Picking out one of the films that contain aluminium by its ionisation energy

Suppose we want a crystal with an ionisation energy of 5.73 eV, give or take 0.06 eV, among 9 films that contain aluminium. We calculate the ionisation energy of the candidates one by one with PBEsol+D3(BJ), using SIESTA 5.4.2. Keep in mind that a different method, PBE, was used to relax the crystal structures before these calculations were done.

The following table gives, for each candidate, the band gap found in earlier calculations.

| candidate | crystal structure | film | band gap (eV) |
|---|---|---|---|
| LiAlO2(11-20) | R-3m | 5.7 Å | 3.5 |
| AlInCdO4(11-20) | R3m | 5.0 Å | 0.8 |
| Al3Ga2Sb4As(11-20) | R3m | 8.7 Å | 0.8 |
| AlN(10-10) | wurtzite | 5.4 Å | 2.6 |
| AlAs(110) | zinc blende | 8.1 Å | 1.1 |
| AlInAs2(11-20) | R3m | 8.4 Å | 1.3 |
| Al2O3(0001) | R-3c | 8.8 Å | 4.8 |
| Al3GaAs3P(010) | Cm | 4.0 Å | 1.9 |
| AlInHgO4(11-20) | R3m | 5.0 Å | 1.6 |

To choose among the candidates, we relied on a trend seen in earlier results for films that contain aluminium: a larger band gap mostly goes with a higher ionisation energy.

We start with AlInAs2(11-20). Its ionisation energy is 5.12 eV. Since we are below the target, we look for a larger band gap. For AlN(10-10) it is 2.6 eV, and the result is 5.75 eV. With this result the crystal meets the requirement, and the search stops.